The task in this exercise is to find the pressure that brings the volume per atom of GaN (wurtzite) to 11.29 Å³, to within 0.02 Å³, using PBEsol as implemented in Quantum ESPRESSO. Calculations are available only at the following settings: 0, 1.5, 3, 4.5 and 6 GPa.

A first calculation at 0 GPa returns 11.37 Å³. So far the result is too high. We know that pressure lowers the volume per atom. Following that, the next run uses 3 GPa and yields 11.20 Å³.

Fitting a straight line to the last two results puts the target at roughly 1.4 GPa. Running at 1.5 GPa, the nearest setting, gives 11.29 Å³. This is within the tolerance, so the search ends.